### The share of Ni replaced by Pd that gives Ni4Si3Ge (R3) a chosen lattice parameter c

For Ni4Si3Ge (R3), the aim is to locate the share of Ni replaced by Pd at which the lattice parameter c equals 8.17 Å within 0.01 Å. The runs below were done with PBEsol in VASP. Calculations for this entry are available only at 0, 6.25, 12.5 and 25 %.

The first run, at 0 %, gives 7.90 Å. The opening run sat at the end of the available range and fell short of the target. Only one direction is left to try, so 6.25 % follows, with a result of 7.97 Å. A straight line through the last two runs reaches the target at about 24.1 %. The nearest available setting is 25 %, which gives 8.17 Å. This result lies within the tolerance, and the search ends.